A search by ionisation energy among films with (11-20) faces

The task is to find, among 14 films with (11-20) faces, one with an ionisation energy of 5.264 eV, within 0.050 eV. Candidates are calculated one by one with r2SCAN in VASP 6.6.1.

From earlier calculations, the band gap is known for every candidate. It is listed below.

| candidate | crystal structure | film | band gap (eV) |
|---|---|---|---|
| MgScGaO4(11-20) | R3m | 4.9 Å | 3.6 |
| Ga3InSb2As2(11-20) | P3m1 | 4.3 Å | 1.7 |
| LiSbO3(11-20) | R-3 | 5.2 Å | 2.5 |
| MgZnTe2(11-20) | R3m | 4.4 Å | 3.2 |
| GaAs(11-20) | wurtzite | 10.2 Å | 1.6 |
| AlGa4As5(11-20) | R3m | 8.0 Å | 1.3 |
| CdPb4Te4S(11-20) | R3m | 6.6 Å | 0.5 |
| ZnCdHgTe3(11-20) | P3m1 | 4.5 Å | 2.1 |
| Al2GaIn2As5(11-20) | R3m | 6.2 Å | 0.7 |
| SrZrO2(11-20) | R3m | 7.3 Å | 0.2 |
| Sn2SbBr(11-20) | P-6m2 | 4.3 Å | 0.6 |
| MgO(11-20) | wurtzite | 6.6 Å | 3.7 |
| AlGaSbAs(11-20) | R3m | 8.3 Å | 1.1 |
| GaInAs2(11-20) | P3m1 | 10.4 Å | 1.3 |

The choice rests on earlier results for films with (11-20) faces. In these, the band gap and the ionisation energy mostly rise together.

First candidate: ZnCdHgTe3(11-20), giving 5.517 eV. The last result is too high. So a crystal with a smaller band gap is next: GaAs(11-20), with 1.6 eV. It gives 5.355 eV. Since the result is too high, the next candidate has a smaller band gap. This is AlGa4As5(11-20), with 1.3 eV. Its result: 5.307 eV. That is close enough to 5.264 eV. This crystal is the answer.